The aim is to find, among 9 crystals of space group Fmm2 that contain nitrogen, one whose density is 11.08 g/cm³ within 0.40 g/cm³. Candidates are done one at a time, with PBEsol in Quantum ESPRESSO 7.5. For all candidates the mean atomic mass is known in advance.

<table>
<tr><th>candidate</th><th>mean atomic mass (u)</th></tr>
<tr><td>Rb2Ti2Cu2PN3</td><td>47</td></tr>
<tr><td>TaNb7N8</td><td>59</td></tr>
<tr><td>Ta4C3N</td><td>97</td></tr>
<tr><td>Y2Sc4GaInN8</td><td>41</td></tr>
<tr><td>W8SiCN6</td><td>100</td></tr>
<tr><td>Hf4TaNb2VN8</td><td>78</td></tr>
<tr><td>Rb2Ti2Cu2P3N</td><td>50</td></tr>
<tr><td>WMo3N4</td><td>66</td></tr>
<tr><td>TaW7N8</td><td>99</td></tr>
</table>

For crystals of space group Fmm2 that contain nitrogen, earlier results link mean atomic mass and density. A higher mean atomic mass usually comes with a higher density. The next candidate is chosen on this basis.

The first calculation, for Rb2Ti2Cu2P3N, gives 3.75 g/cm³. The result lies below the target. Next is Hf4TaNb2VN8, with a higher mean atomic mass of 78 u. It gives 12.12 g/cm³. The value is too high. So the next pick is WMo3N4, whose mean atomic mass is lower, at 66 u. It gives 11.03 g/cm³. This is the crystal sought. The search took three runs.